The task is to find which of 13 sheets that contain titanium has an ionisation energy of 6.757 eV, within 0.050 eV. The ionisation energy is calculated for one candidate at a time, with PBE+D3(BJ) in GPAW 26.7.0. The band gap of every candidate is known from earlier calculations. It is listed below.

```
candidate            form  band gap (eV)
TiSn4S10     single layer          0.673
TiSnS4       single layer          0.000
ZrHf2Ti2S10  single layer          0.600
ZrTiSnSe6    single layer          0.214
TiPbBr6      single layer          1.492
ZrHfTiSe6    single layer          0.000
Hf2TiSe6     single layer          0.000
Hf4TiS10         2 layers          0.608
ZrHfTiS6     single layer          0.680
TiSn2S6      single layer          0.601
HfTiS4           2 layers          0.307
TiBrN        single layer          0.622
Hf3TiSe7S        2 layers          0.306
```

Earlier results cover sheets that contain titanium. In them, a higher ionisation energy usually accompanies a larger band gap. That trend guides which candidate comes next.

ZrHfTiS6 is calculated first. Its ionisation energy is 6.173 eV. Too low. The next pick is TiPbBr6, whose band gap is larger, at 1.492 eV. The result is 6.745 eV. It matches the target of 6.757 eV. The search stops after two runs.